**Screening crystals of space group Fm-3m by formation energy**

We look for a formation energy of −3.3350 eV/atom, to within 0.1000 eV/atom, among 13 crystals of space group Fm-3m, calculating the candidates one by one with SevenNet-l3i5 in SevenNet. The table below lists the known mean atomic mass of each candidate.

| candidate | mean atomic mass (u) |
|---|---|
| HfSnPb2O6 | 80.8 |
| SrTi2PbO6 | 48.7 |
| K2NaAlF6 | 24.2 |
| Sr2ZrHfO6 | 54.1 |
| FeW3 | 151.8 |
| NaRePb2O6 | 72.0 |
| Ba2ScZrO6 | 50.7 |
| Cs3LaBr6 | 101.7 |
| Ru3Si | 82.8 |
| Sr2NbAlO6 | 39.1 |
| KLaZr2O6 | 45.6 |
| SrHf2PbO6 | 74.8 |
| Ba2TiRuO6 | 52.0 |

To choose the next candidate, we rely on a trend seen in earlier results for crystals of space group Fm-3m: a higher mean atomic mass mostly comes with a higher formation energy. Ba2TiRuO6 goes first, with a formation energy of −2.4225 eV/atom. To bring the result down, we choose K2NaAlF6, whose mean atomic mass is lower at 24.2 u. The calculation gives −3.2467 eV/atom. This crystal meets the target of −3.3350 eV/atom within the tolerance, which ends the search after two runs.